The question here is which share of Se replaced by Te sets the density of states near the Fermi level of HfSe2 (CdI2 type) to 0.183 states/eV per atom, within 0.006 states/eV per atom, and we answer it with PBEsol calculations in VASP 6.6.1. For the structures, we rely on a prior relaxation with r2SCAN+D3(BJ). Only the settings 25, 50, 75 and 100 % are open to calculation.

A first calculation at 100 % gives 0.283 states/eV per atom. A first result above the target at the outermost setting leaves only one direction open. The search therefore turns to 75 % and finds 0.241 states/eV per atom.

The last two runs, joined by a straight line, point to about 40 %. At 50 %, the nearest available setting, the result is 0.186 states/eV per atom. With this value inside the tolerance, no further run is needed.